We seek, among 14 crystals that contain gallium, a crystal with a band gap of 3.142 eV. A deviation of 0.100 eV is accepted. Each candidate is calculated separately with r2SCAN, using VASP 6.6.1. Below, the candidates appear with their known mean atomic mass.

```
candidate    structure  mean atomic mass (u)
GaTlAs2         P4/mmm                105.99
Ti3Ga       Cu3Au type                 53.33
Ga6SbAs2P3          Pm                 65.24
ScAlGa2N4           Pm                 33.43
Al4GaAsP4           Cm                 37.65
MgGaAu2       P6_3/mmc                121.99
Ga4SeC2S           I-4                 51.74
AlGa3       Cu3Au type                 59.04
GaCuTe2          I-42d                 97.12
GaInSbP           P3m1                 84.32
MgGa2O4         spinel                 32.54
BaLi3GaTe4       P-43m                 82.03
GaInN2          Pmc2_1                 53.14
Sc4GaInN6         Cmmm                 37.37
```

The choice is guided by a trend. For crystals that contain gallium, those with a higher mean atomic mass mostly show a smaller band gap.

The first candidate is Ga4SeC2S. Its band gap comes out as 1.779 eV. This is too low. The next candidate should have a lower mean atomic mass. We take MgGa2O4, with a mean atomic mass of 32.54 u. It gives 4.054 eV. A linear estimate from the last two results points to a mean atomic mass near 40.24 u. The closest candidate left is Al4GaAsP4, with 37.65 u. Its value is 1.816 eV. The result lies below the target. We therefore turn to a crystal with a lower mean atomic mass: ScAlGa2N4, at 33.43 u. Its value is 3.208 eV. The search is complete after four runs. This is the crystal sought.